**Search for a target electron affinity among films with (11-20) faces**

To identify which of 13 films with (11-20) faces has an electron affinity of 3.704 eV within 0.080 eV, we compute the electron affinity of individual candidates sequentially with r2SCAN in VASP 6.6.1. Structural relaxation preceded the present calculations and was carried out with PBE. Previously calculated values of the band gap are available for all candidates and are reported in the table that follows.

```
candidate          crystal structure              film  band gap (eV)
CrAgS2(11-20)                    R3m             7.1 Å            0.5
MgCd2Te3(11-20)                 P3m1             9.3 Å            2.1
AlIn2Sb2As(11-20)               P3m1             9.0 Å            1.2
Al4InSb5(11-20)                  R3m             4.5 Å            1.6
SiGe(11-20)                 wurtzite  11.9 Å, H-capped            1.4
SnPb4Se5(11-20)                 R-3m             8.7 Å            1.2
Ga5As3P2(11-20)                  R3m             4.0 Å            2.0
NaLaSeO(11-20)                   R3m             8.0 Å            2.9
GeTe(11-20)                      R3m             8.4 Å            0.8
HgCdSe2(11-20)                  P3m1             8.8 Å            1.3
Si2GeSn(11-20)                  P3m1   4.1 Å, H-capped            3.0
SnGeSiC(11-20)                  P3m1             7.5 Å            0.3
Cd2TeSe(11-20)                  P3m1             9.1 Å            1.8
```

Earlier results for films with (11-20) faces show that those with a larger band gap mostly have a smaller electron affinity. This tendency guides the choice of candidates.

Calculation of the electron affinity of Si2GeSn(11-20), the first candidate, gives 2.610 eV.

The value lies below the target. The next candidate, Cd2TeSe(11-20), has a smaller band gap of 1.8 eV and gives 4.025 eV.

The linear estimate based on the preceding two results gives a band gap of roughly 2.1 eV. We therefore calculate MgCd2Te3(11-20) (2.1 eV), the closest remaining candidate, and obtain 3.612 eV.

A straight line through the last two results places the target at a band gap of about 2.0 eV. Among the remaining candidates, Ga5As3P2(11-20) (2.0 eV) comes closest and gives 3.648 eV.

With this result, the desired crystal has been found after four runs in total.